Finding the thickness of a film with (100) faces that gives SnO2 (P4_2/mnm) a set minimum direct gap

At which thickness of a film with (100) faces does the minimum direct gap of SnO2 (P4_2/mnm) come to 3.302 eV, within 0.020 eV? We find out with HSE06@PBE in GPAW 26.7.0. We take the structures as relaxed with PBEsol. We restrict the search to the settings we can compute, which are 4.8, 7.2, 9.5 and 11.9 Å.

We begin with 11.9 Å. This gives 3.055 eV. With the first run placed at the extreme end of the range and its result too low, the search could only move in one direction. 9.5 Å was therefore tried next, giving 3.152 eV. The change helps, but too little. The next run goes further, to 7.2 Å, and yields 3.297 eV. This is close enough. We end the search here.